**Exercise: choosing from crystals of 5 elements by band gap**

The exercise asked which of 10 crystals of 5 elements had a band gap of 1.134 eV, within 0.070 eV. The band gap was calculated with PBE in the unnamed plane-wave code, one candidate at a time. Earlier calculations had given the mean nearest-neighbour distance for every candidate. These values are collected in the following table.

\begin{tabular}{lr}
\hline
candidate & mean nearest-neighbour distance (Å) \\
\hline
Y2ScAl2In3N8 (Cmm2) & 2.22 \\
MgTiGeSnO6 (R3) & 2.00 \\
Fe2Co2Ni2PdPt (R3m) & 2.52 \\
Al2In2SbAsP2 (Pm) & 2.48 \\
Al2Ga2SiGeO10 (P1) & 1.76 \\
NaLaTi4Pb2O12 (P-42m) & 2.10 \\
CoNiPdWSi8 (R3m) & 2.37 \\
Zr2Ni2PtRuSi4 (C222) & 2.45 \\
BaNaTiBiO6 (F-43m) & 2.17 \\
MnCo2Ni2Pt2Ru (P4/mmm) & 2.54 \\
\hline
\end{tabular}

Among crystals of 5 elements, earlier results showed that the band gap was mostly smaller where the mean nearest-neighbour distance was larger. The search followed this trend.

1. A first run was made for NaLaTi4Pb2O12, giving 1.768 eV.
2. Since the last result was too high, a candidate with a larger mean nearest-neighbour distance was taken. For Y2ScAl2In3N8 (2.22 Å), 0.232 eV was obtained.
3. Drawing a straight line through the last two results, we estimated that the target lay at a mean nearest-neighbour distance of about 2.15 Å. The closest remaining candidate was BaNaTiBiO6 (2.17 Å), which gave 0.592 eV.

After three runs, the search was stopped. The results gathered and the guiding rule placed the mean nearest-neighbour distance of the wanted crystal between 2.10 Å and 2.17 Å, but no remaining candidate had a value there. Of the crystals computed, BaNaTiBiO6 came closest, with 0.592 eV.